**Searching sheets that contain zirconium for a given in-plane Young's modulus**

Among 11 sheets that contain zirconium, we are looking for one with an in-plane Young's modulus of 100.1 N/m, within 2.0 N/m. We compute the in-plane Young's modulus for one crystal after another, using SevenNet-l3i5 in SevenNet 0.13.0.

The table below lists the mean nearest-neighbour distance for each candidate, taken from earlier calculations.

| candidate | mean nearest-neighbour distance (Å) |
|---|---|
| ZrTeSe | 2.7827 |
| ZrHf2SeS5 | 2.5673 |
| ZrTe2 | 2.9250 |
| ZrHfBr2N2 | 2.4006 |
| Zr3SnS8 | 2.5849 |
| ZrHf2Se4S2 | 2.6132 |
| ZrS2 | 2.5812 |
| ZrHfI2N2 | 2.4594 |
| ZrHf2S6 | 2.5555 |
| ZrHf2Se3S3 | 2.5954 |
| ZrSe2 | 2.7157 |

For sheets that contain zirconium, earlier results suggest that a larger mean nearest-neighbour distance mostly goes with a lower in-plane Young's modulus. That tells us which candidate to try.

1. Starting with ZrHf2Se4S2, the in-plane Young's modulus is 54.6 N/m.
2. With the value below the target, ZrHfBr2N2 is tried next for its smaller mean nearest-neighbour distance of 2.4006 Å. The result is 108.5 N/m.
3. If we draw a straight line through the last two points, the target sits near a mean nearest-neighbour distance of 2.4337 Å. The nearest remaining candidate is ZrHfI2N2, at 2.4594 Å, which gives 100.2 N/m.

So this crystal is the one we wanted, and we are done.